Using rev-vdW-DF2 in VASP 6.6.1, we search 8 crystals of two elements for one with a mean nearest-neighbour distance of 2.85 Å, allowing a deviation of 0.03 Å. Candidates are calculated one at a time.

Before the search begins, the mean atomic mass is known for every candidate. The table lists these values.

```
candidate,structure,mean atomic mass (u)
PdSb4,Ccce,118.7
MnO2,Pnnm,29.0
CuCl2,Pnnm,44.8
ZnO,wurtzite,40.7
TaS2,CdI2 type,81.7
SeBr,Aea2,79.4
FeSe,rock salt,67.4
H2Se,P4_2nm,27.0
```

We can narrow the search with a trend seen in earlier results for crystals of two elements: those with a higher mean atomic mass mostly also have a larger mean nearest-neighbour distance. The first candidate is ZnO, with a mean nearest-neighbour distance of 1.99 Å. The value lies below the target. We therefore choose a crystal with a higher mean atomic mass, namely PdSb4 (118.7 u), which gives 2.83 Å. That is close enough to 2.85 Å, and the search among the crystals is complete.